Screening crystals that contain antimony for a chosen value of the effective hole mass

Which of 14 crystals that contain antimony has an effective hole mass of 0.36 mₑ, within 0.02 mₑ, is settled here by calculating the candidates one after another with PBE in Quantum ESPRESSO. The crystal structures had been relaxed beforehand with PBEsol.

Listed in the following table is the band gap of each candidate, as obtained in earlier calculations.

| candidate | band gap (eV) |
|---|---|
| Cs2AgSbCl6 (Fm-3m) | 1.23 |
| AlIn2SbP2 (Imm2) | 0.34 |
| Al2InSb3 (P3m1) | 0.68 |
| BiSbTe3 (Pnma) | 0.30 |
| Al2GaInSb4 (Pmm2) | 0.51 |
| CsKAgSbCl6 (F-43m) | 1.20 |
| AlGaSbAs (R3m) | 0.43 |
| Al3Sb2As (P3m1) | 0.43 |
| Ga5SbAs2P2 (I-4m2) | 0.50 |
| Al2In2Sb3As (Pmm2) | 0.36 |
| ScPb2SbO6 (P4/mmm) | 2.27 |
| InAlSb2 (P-4m2) | 0.52 |
| CaLiSb (P4/nmm) | 0.76 |
| SrBiSbO6 (P312) | 1.81 |

Earlier results for crystals that contain antimony show that those with a larger band gap mostly have a larger effective hole mass. This guides the choice among the candidates.

Starting with InAlSb2, the calculation gives 0.08 mₑ. The result is too low, so the next candidate should have a larger band gap: CaLiSb, at 0.76 eV, which gives 0.27 mₑ. With the value too low, CsKAgSbCl6 follows, having a larger band gap of 1.20 eV. It gives 0.37 mₑ. The tolerance is satisfied, which identifies this crystal as the one the search was looking for.